**A worked search: matching a target minimum direct gap among crystals that contain indium**

Here we search 12 crystals that contain indium for one with a minimum direct gap of 0.86 eV, with a tolerance of 0.05 eV. Each step is an RPBE calculation in ABINIT for a single candidate. Before these calculations, the crystal structures had been relaxed with a different method, PBEsol.

Before starting, it helps to list what we already know: the mean atomic mass of every candidate.

| candidate | structure | mean atomic mass (u) |
|---|---|---|
| InGaZnO4 | R3m | 45 |
| Al3InN4 | P3m1 | 31 |
| ScZnInO4 | R3m | 41 |
| Ga2InAs3 | I-4m2 | 80 |
| ZnAlInO4 | R3m | 39 |
| Y2Sc3InN6 | P3m1 | 43 |
| GaInP2 | P-4m2 | 62 |
| InAlN2 | R3m | 42 |
| InP | wurtzite | 73 |
| Ga3InN4 | P3m1 | 48 |
| Sc3InN4 | P-6m2 | 38 |
| Ga2InP3 | I-4m2 | 58 |

Earlier results for crystals that contain indium show that those with a higher mean atomic mass mostly have a smaller minimum direct gap. We can use this to guide our choice.

First up is Y2Sc3InN6, for which we obtain 1.21 eV. To bring the value down toward the target, we try Ga3InN4, with a higher mean atomic mass of 48 u. The result is 0.90 eV. This is within the tolerance of the target, so this crystal is the one we were looking for.